This search varies the biaxial strain in the (0001) plane for Al3Cu2 (P-3m1). The target is a strain normal to the plane of 1.124 %, give or take 0.090 %. The calculations use PET-MAD-S 1.6 in UPET 0.3.1. We can run at -2, -1, +1 and +2 %. No other settings are possible.

First run: at +2 %, the value is -0.751 %. The value so far is too low. We know that a crystal that is stretched in a plane usually gets thinner across it. This points to +1 % as the next setting. It gives -0.395 %.

The direction was right, the step too short. So we continue to -1 %. The result is 0.478 %. A straight line through the last two runs reaches the target at about -2.5 %. The nearest available setting is -2 %. It gives 1.113 %. This falls within the tolerance of the target value, 1.124 %. The search ends after four runs.

All runs described above are listed here in order.

| strain (%) | normal strain (%) |
|---|---|
| 2 | -0.751 |
| 1 | -0.395 |
| -1 | 0.478 |
| -2 | 1.113 |